Finding one of the crystals that contain oxygen with the wanted volume per atom

The question for this part of the work was which of 12 crystals that contain oxygen reaches a volume per atom of 14.25 Å³, within 0.20 Å³. We answered it with MACE-MPA-0 calculations in MACE, one candidate after another. The mean atomic mass of every candidate is already known and is listed in the table below.

```json
[
  {"candidate": "MgZnO2 (C2/m)", "mean atomic mass (u)": 30.42},
  {"candidate": "Ce2TaPO8 (Cm)", "mean atomic mass (u)": 51.68},
  {"candidate": "In4GeO8 (C2/m)", "mean atomic mass (u)": 50.76},
  {"candidate": "LaNdCuO4 (I4mm)", "mean atomic mass (u)": 58.67},
  {"candidate": "LiAgSO4 (P6_3)", "mean atomic mass (u)": 30.12},
  {"candidate": "KScSn2O6 (Pmm2)", "mean atomic mass (u)": 41.75},
  {"candidate": "SrZrAl2O6 (I-42m)", "mean atomic mass (u)": 32.88},
  {"candidate": "Ti4O5 (I4/m)", "mean atomic mass (u)": 30.16},
  {"candidate": "Fe3P2O10 (C2/m)", "mean atomic mass (u)": 25.96},
  {"candidate": "Cu4SeSO10 (Cm)", "mean atomic mass (u)": 32.83},
  {"candidate": "ZrGeO4 (P2_1/m)", "mean atomic mass (u)": 37.98},
  {"candidate": "SnSiO4 (Pmmm)", "mean atomic mass (u)": 35.13}
]
```

For crystals that contain oxygen, previous results indicate that the volume per atom tends to be larger where the mean atomic mass is higher, and the choice of the next candidate followed this trend.

Our starting point was SnSiO4, for which the calculation gave 10.43 Å³. This is too low, so we turned next to a crystal with a higher mean atomic mass, namely Ce2TaPO8, whose mean atomic mass is 51.68 u. It gave 12.24 Å³. With the value below the target, we moved to LaNdCuO4, whose mean atomic mass of 58.67 u is higher, and found 14.29 Å³. This is the crystal that was sought, so the search ended here after three runs.